**Tuning the band gap of SiC (zinc blende) by varying the shear strain between [001] and [110]**

In this example, the shear strain between [001] and [110] is sought at which the band gap of SiC (zinc blende) reaches 1.306 eV, within 0.010 eV. The question is answered by calculations with PBE in the unnamed plane-wave code. It should be kept in mind that runs are possible at 0, +1.2, +2.4 and +3.6 % and at no other settings.

To begin with, a calculation is made at 0 %. It gives 1.373 eV.
A value that is too high was found at the first setting, which lies at the edge of the available range. All remaining candidates are on one side of it. +1.2 % is therefore chosen, and the result is 1.313 eV.
The result is close enough to the target, 1.306 eV, and no further runs are needed. In total, two runs were made.